### Finding the share of Cd replaced by Hg that gives CdTe (zinc blende) a chosen volume per atom

Here we search for the share of Cd replaced by Hg that gives CdTe (zinc blende) a volume per atom of 33.84 Å³, to within 0.01 Å³. The calculations are done with Stillinger-Weber, using LAMMPS. The settings available to us are limited to 0, 25, 50, 75 and 100 %, so the search has to stay within these values.

The first run, at 25 %, gives 33.91 Å³. This is too high. From one run alone we cannot tell which way to move, so a second run is made at 75 %. It gives 33.77 Å³. The last two runs define a straight line, and that line reaches the target near 50 %. The closest setting on offer is 50 %. It gives 33.84 Å³. We have reached 33.84 Å³ within the tolerance, and the search ends here.